Among 13 crystals that contain aluminium, one with a Debye temperature of 281.57 K, within 20.00 K, is sought. Candidates are calculated one at a time with PET-OMat-S in UPET.

Each candidate's volume per atom is known from earlier calculations and appears in the following table.

| candidate | structure | volume per atom (Å³) |
|---|---|---|
| Ti4AlCoN2 | P-6m2 | 12.48 |
| Al3Rh2Ir | C2/m | 13.58 |
| Al3GaIn4As8 | I-4m2 | 26.44 |
| AlCu8 | I4/mmm | 12.06 |
| Sc5Al3N8 | C2/m | 10.43 |
| ScAl3Ga4N8 | Pm | 11.68 |
| Zn2CrAl3S8 | R-3m | 18.22 |
| Al2Pt | I4/mcm | 16.39 |
| Al2AgAsSe2 | I-4m2 | 24.77 |
| AlBAsN | Pmm2 | 12.50 |
| La2AlFeO6 | P4/mmm | 11.32 |
| Al8Ni5Cu2Rh | Cmmm | 12.51 |
| AlWC2 | P-6m2 | 11.73 |

The choice rests on earlier results for crystals that contain aluminium, in which a larger volume per atom mostly comes with a lower Debye temperature.

1. Zn2CrAl3S8 comes first. Its Debye temperature is 443.17 K.
2. That is too high, so a crystal with a larger volume per atom comes next: Al2AgAsSe2, with 24.77 Å³. It gives 263.74 K.

Al2AgAsSe2 gives 263.74 K, close enough to 281.57 K, after two runs in all.